At which biaxial strain in the (001) plane does the density of LaH2 (fluorite) reach 5.10 g/cm³, within 0.01 g/cm³? Calculations with r2SCAN in the unnamed plane-wave code answer this. The available settings are limited to -1, -0.5, 0, +0.5 and +1 %.

At 0 %, the first calculation gives 5.15 g/cm³. So far the value is too high. It is known that stretching a crystal usually lowers its density. This points to +0.5 % as the next setting. The result is 5.12 g/cm³. A straight line through the last two runs reaches the target near +0.83 %. The nearest available setting is +1 %, which gives 5.10 g/cm³. This lies within the tolerance. The search ends after three runs.